We want to find the biaxial strain in the (100) plane at which MgB2H8 (P4_2nm) has a volume per atom of 8.415 Å³, within 0.007 Å³. The runs are done with r2SCAN in VASP 6.6.1. Keep in mind that calculations are available only at -1, -0.5, 0, +0.5 and +1 %, so the answer has to be one of these settings.

The calculation at 0 % comes out at 8.454 Å³. So far the result is too high. Recall that stretching a crystal usually gives it more volume. Following that, we try -0.5 % next and obtain 8.414 Å³. That is close enough to the target of 8.415 Å³, and the search ends after two runs. Interpolated between the runs we made, the setting for exactly 8.415 Å³ is about -0.488 %.